This section determines, by PET-OMat-S calculations in UPET, the biaxial strain in the (0001) plane for which the volume per atom of YB2 (P6/mmm) is 12.249 Å³, within 0.020 Å³. Calculations can be carried out only at the following settings: 0, +0.8, +1.6 and +2.4 %.

At 0 %, the first run yields 12.090 Å³. At this stage the result was too low. It is known that stretching a crystal usually gives it more volume. Accordingly, the search moved to +1.6 %, where the calculated value was 12.388 Å³. The straight line through the two most recent points crosses the target at about +0.85 %. A run at +0.8 %, the nearest available setting, gives 12.239 Å³. The target of 12.249 Å³ is reached at +0.8 %, with a value of 12.239 Å³. This completes the search after three runs.